The task: find among 13 crystals that contain nickel one whose minimum optical phonon frequency is 142.60 cm⁻¹, within 5.00 cm⁻¹. I worked through the candidates one at a time with rigid-ion Morse in LAMMPS 22 Jul 2025. Here is the mean atomic mass of each candidate, known in advance:

```
candidate  structure  mean atomic mass (u)
Ti2CoNiO6         R3                 30.94
Al2NiO4       spinel                 25.24
MgNiO2          R-3m                 28.75
Mg4NiO5         C2/m                 23.59
Zn5NiO6         P3m1                 40.13
MgNiO2          C2/m                 28.75
MgNi2O3        P-3m1                 31.61
MgCr4NiO8      F-43m                 29.93
CoNi5O6        P-3m1                 37.37
SrNiSi2O6       C2/c                 29.85
Ti2ZnNiO6         R3                 31.58
MgTi2NiO6         R3                 27.47
Co2Ni3O5        R-3m                 37.39
```

Earlier results for crystals that contain nickel show that those with a higher mean atomic mass mostly have a lower minimum optical phonon frequency, and I used this to guide my choice.

The first candidate is MgTi2NiO6, and its minimum optical phonon frequency comes out as 180.64 cm⁻¹.

The value is too high, so the next candidate has a higher mean atomic mass: MgNi2O3, at 31.61 u, giving 149.09 cm⁻¹.

That is too high, so next comes a crystal with a higher mean atomic mass: CoNi5O6, with 37.37 u. It gives 86.67 cm⁻¹.

So the trail goes cold. The rule behind my search, read together with the values already in hand, points to a mean atomic mass somewhere from 31.61 u to 37.37 u. None of the untried crystals has one there. Of everything I computed, MgNi2O3 came nearest, with 149.09 cm⁻¹.